# Effect of biaxial strain in the (0001) plane on the band gap of ScGaIn2O6 (R3)

Calculations with AM05, performed in Quantum ESPRESSO, are used to determine the biaxial strain in the (0001) plane at which ScGaIn2O6 (R3) attains a band gap of 2.283 eV, within 0.004 eV. These calculations used structures relaxed in advance with PBE. The admissible settings for a run are limited to -3.6, -2.4, -1.2 and 0 %.

The first run, at -3.6 %, gives 2.294 eV. At the limit of the range the value obtained was higher than required. The search therefore moves inward to -2.4 %, for which the calculation gives 2.285 eV. This result lies within the tolerance, and the search ended.